At which thickness of a film with (101) faces does the density of states near the Fermi level of TiCu (P4/nmm) come to 0.90 states/eV per atom, within 0.01 states/eV per atom? This is determined by calculations with PBE in the unnamed code. The available settings are limited to 8.3, 11.1, 13.8 and 16.6 Å, and no runs are possible in between.

The first run, at 16.6 Å, gives 0.81 states/eV per atom.

With 11.1 Å, the next run gives 0.90 states/eV per atom. This follows from the first run, which used the outermost setting and returned a value that was too low, so only one side of the range was left to search. The search ends here, since the result is close enough to the target. Total: two runs.